### Screening crystals that contain silicon for a target minimum direct gap

Sought here is a crystal among 14 crystals that contain silicon with a minimum direct gap of 6.3 eV, within 0.3 eV. Values come from PBE0@PBE in GPAW 26.7.0, one candidate at a time. Before the calculations, each structure was relaxed with PBE.

For guidance, the known mean atomic mass of each candidate appears in the following table.

```
candidate  structure  mean atomic mass (u)
Mg2SiGeO6         R3                 24.53
ZnSiN2          P3m1                 30.37
SiGe            C2/c                 50.36
SiGe2           P3m1                 57.78
Si2Sn           C2/m                 58.29
YTaSi2O8       I-4m2                 37.83
SnSiO4        C222_1                 35.13
SiO2           P2_13                 20.03
MgSiN2          P3m1                 20.10
MgSiO3          C2/c                 20.08
Si2N2O        Cmc2_1                 20.04
SiCO4         C222_1                 17.35
SiGe          P6_3mc                 50.36
SiO2        P4_12_12                 20.03
```

The choice is guided by earlier results for crystals that contain silicon: where the mean atomic mass is higher, the minimum direct gap is mostly smaller.

The first candidate is Si2N2O, and its minimum direct gap comes out as 7.1 eV.

Since the result exceeds the target, Mg2SiGeO6 follows, with a higher mean atomic mass of 24.53 u, and yields 6.0 eV.

This is the crystal that was looked for. It meets 6.3 eV, and the search needed two runs.